**Ta2N (P-31m) and share of N replaced by C: a step-by-step search for a wanted lattice parameter a**

Suppose we want the lattice parameter a of Ta2N (P-31m) to be 5.327 Å, within 0.006 Å. At which share of N replaced by C does this happen? We find out through calculations with PBEsol, run in the unnamed plane-wave code. Only 0, 33.3, 66.7 and 100 % are available as settings for the runs, and any answer must be chosen from among them.

To get started, we calculate at 33.3 % and obtain 5.294 Å. The value falls short of the target, but we need a second point to see the trend. At 100 % we obtain 5.373 Å.

The last two runs define a straight line that crosses the target at around 61 %. At 66.7 %, the closest setting to that, the result is 5.331 Å. The result lies within the tolerance, which means the search is finished. Reaching 5.327 Å took three runs.